This brief looks for the pressure at which KNaO (half-Heusler) has a band gap of 2.34 eV, to within 0.05 eV. The calculations use PBE and are run with FLEUR MaX-R8.1. For reference, the available settings are 0, 5, 10, 15 and 20 GPa, and no others.

At 0 GPa, the first calculation yields 1.69 eV. Since the first run already used the outermost setting and fell short, only one side of the range is left to try. With 5 GPa, the value comes out at 2.06 eV. A linear estimate based on the two most recent runs points to about 8.8 GPa. Running at the nearest setting, 10 GPa, gives 2.33 eV. The value is now close enough to 2.34 eV, and the search ends after three runs.

The following table gathers these runs in the sequence in which they were performed.

```
pressure (GPa)  band gap (eV)
0                        1.69
5                        2.06
10                       2.33
```